## Biaxial strain in the (001) plane required for a target mean nearest-neighbour distance of MgSn5O6 (P4mm)

Target: a mean nearest-neighbour distance of 2.151 Å for MgSn5O6 (P4mm), within 0.002 Å, set by biaxial strain in the (001) plane. Runs use CHGNet 0.3.0+D3(BJ) in the chgnet package. The accessible settings are limited to -1.5, -0.75, 0, +0.75 and +1.5 %.

A first run at +1.5 % yields 2.185 Å. The current value is too high. It is known that stretching a crystal usually moves its atoms apart, so the search moves to 0 % and obtains 2.169 Å. A straight line through the last two runs reaches the target at about -1.69 %. The nearest available setting, -1.5 %, gives 2.151 Å. The result is within the tolerance, so the search stops here, after three runs.